Target: a mean nearest-neighbour distance of 2.431 Å, within 0.030 Å, for one of 12 crystals that contain fluorine. Calculations are done one at a time with PBEsol in CP2K 2026.2. Known mean atomic masses of the candidates:

| candidate | structure | mean atomic mass (u) |
|---|---|---|
| La2HSe2F | P-6m2 | 76.0 |
| KCaCO3F | P-6m2 | 22.6 |
| NaTl2RhF6 | Fm-3m | 64.9 |
| RbAsF6 | R-3 | 34.3 |
| CsPbF3 | cubic perovskite | 79.4 |
| MgZnF4 | I4_1md | 27.6 |
| Sr2Ti2Sb2OF2 | I4/mmm | 63.2 |
| SrMgF4 | P4/mmm | 31.3 |
| CsCdF3 | cubic perovskite | 60.5 |
| ZrVF6 | Fm-3m | 32.0 |
| Ba2NF | R-3m | 76.9 |
| K2HF | P4/mmm | 24.6 |

Choice of candidate uses a trend from earlier results: among crystals that contain fluorine, those with a higher mean atomic mass mostly have a larger mean nearest-neighbour distance.

Starting with La2HSe2F, the mean nearest-neighbour distance comes out at 2.636 Å.

The result is above target. Next comes Sr2Ti2Sb2OF2, whose mean atomic mass is lower at 63.2 u, and it gives 2.422 Å.

This crystal fits the target, and the search ends after two runs.